Screening crystals that contain antimony for a target transverse speed of sound

The question addressed here is which of 15 crystals that contain antimony has a transverse speed of sound of 3.015 km/s, within 0.030 km/s. The transverse speed of sound is calculated with SevenNet-l3i5 in SevenNet, one candidate at a time. The following table gives the mean atomic mass of every candidate, which is known in advance.

\begin{tabular}{lrr}
\hline
candidate & structure & mean atomic mass (u) \\
\hline
Ga2In3Sb3As2 & R3m & 99.90 \\
Fe3NiSb4 & P2/m & 89.16 \\
Ga4In2Sb4AsP & Pm & 91.79 \\
Cd2BiSbO6 & R3 & 65.16 \\
AlGa2In2Sb5 & Imm2 & 100.49 \\
GaIn3Sb2P2 & R3m & 89.96 \\
GaIn3Sb4 & P-43m & 112.65 \\
CaZrNi2Sb2 & R3m & 82.03 \\
K2NaSbS4 & I-42m & 43.90 \\
GaInSb2 & C222 & 107.02 \\
Sr3LiSbO6 & R-3c & 44.32 \\
In4SbP3 & Amm2 & 84.25 \\
In8Sb6AsP & Imm2 & 109.69 \\
AlSb & zinc blende & 74.37 \\
InBSb2 & R3m & 92.29 \\
\hline
\end{tabular}

For crystals that contain antimony, earlier results indicate that the transverse speed of sound is mostly lower where the mean atomic mass is higher. The choice of the next candidate follows this.

The first candidate is CaZrNi2Sb2, whose transverse speed of sound comes out as 2.278 km/s.

As the value falls short of the target, the next candidate is chosen with a lower mean atomic mass. This is Sr3LiSbO6 (44.32 u), which yields 3.008 km/s.

The search is complete, since this crystal meets the target, 3.015 km/s.